### Biaxial strain in the (001) plane required for a target maximum zone-centre phonon frequency without LO shift in BP (zinc blende)

Task: find the biaxial strain in the (001) plane at which the maximum zone-centre phonon frequency without LO shift of BP (zinc blende) reaches 809.2 cm⁻¹, within 1.0 cm⁻¹. Calculations with PBEsol in SIESTA answer this. The available settings are limited to 0, +0.75, +1.5 and +2.25 %. No other values can be run.

Starting at +0.75 % gives 818.2 cm⁻¹.

This is too high, and one run does not show which direction lowers it. A second run at +1.5 % gives 809.0 cm⁻¹.

The result lies within the tolerance, and no further runs are needed.